Here is how I found the strain along [110] under uniaxial stress at which BaFe2AsP (I4mm) has a density of 6.34 g/cm³, to within 0.01 g/cm³. All runs were done with r2SCAN in VASP. Runs are possible only at 0, +1.2, +2.4 and +3.6 %, so that is the set of settings to choose from.

I started at +1.2 % and got 6.31 g/cm³. The value so far was too low, and since stretching a crystal usually lowers its density, the next setting had to lie on the side that corrects this. I chose 0 %, which gave 6.34 g/cm³. Since this lies within the tolerance, the search was complete after two runs.